Which biaxial strain in the (001) plane gives ScZrTaV (Pmm2) the mean nearest-neighbour distance we want?

At which biaxial strain in the (001) plane does the mean nearest-neighbour distance of ScZrTaV (Pmm2) reach 2.8693 Å, to within 0.0010 Å? Calculations with PBEsol in GPAW 26.7.0 can answer that. Not every setting is open to calculation. Runs can be carried out at 0, +0.75, +1.5 and +2.25 % only.

The first run, at +1.5 %, gives 2.8653 Å. The result so far is too low, and physics points the way: stretching a crystal usually moves its atoms apart. Moving accordingly to +2.25 % gives 2.8690 Å. Close enough: the search is complete.